### Searching among films that contain oxygen for a crystal with a chosen ionisation energy

The aim is to find which of 13 films that contain oxygen has an ionisation energy of 6.9 eV, within 0.1 eV, calculating one candidate at a time with PBE+D3 in SIESTA 5.4.2. Each candidate's mean nearest-neighbour distance, taken from earlier calculations, appears in the following table.

```
candidate      crystal structure                    film  mean nearest-neighbour distance (Å)
LaSbO4(010)                 Pbcn                  12.9 Å                                 2.07
SiO2(0001)                P3_121                   5.4 Å                                 1.60
La2O3(0001)                P-3m1                  12.1 Å                                 2.44
ZnSnO3(0001)                 R-3                   9.5 Å                                 2.01
SnSiO4(010)                 Cmmm                   6.4 Å                                 1.87
SiGeO4(100)                 Cmmm                  12.3 Å                                 1.79
Zn5Se3O2(110)                  –  10 Å, O at the surface                                 2.20
CdSO4(100)                Pmn2_1                   9.9 Å                                 1.64
ZnO(10-10)              wurtzite                  11.2 Å                                 1.95
SnO2(100)                      –  11 Å, O at the surface                                 2.08
CdO(110)             zinc blende                   5.4 Å                                 2.15
MgO(001)               rock salt                  16.8 Å                                 2.12
In2O3(0001)                 R-3c                   4.8 Å                                 2.07
```

Guiding the choice is a rule from earlier results for films that contain oxygen: as mean nearest-neighbour distance rises, ionisation energy mostly falls.

The search begins with CdSO4(100), which gives 7.4 eV. Since the result is above the target, SiGeO4(100) is chosen next for its larger mean nearest-neighbour distance of 1.79 Å. Its result is 7.9 eV. Against the rule of thumb, SiGeO4(100) lands further from the target, which shows that mean nearest-neighbour distance alone does not decide. The search continues. Since the result is too high, ZnSnO3(0001) is chosen next for its larger mean nearest-neighbour distance of 2.01 Å, and it gives 6.9 eV. With this result the crystal that was looked for has been found.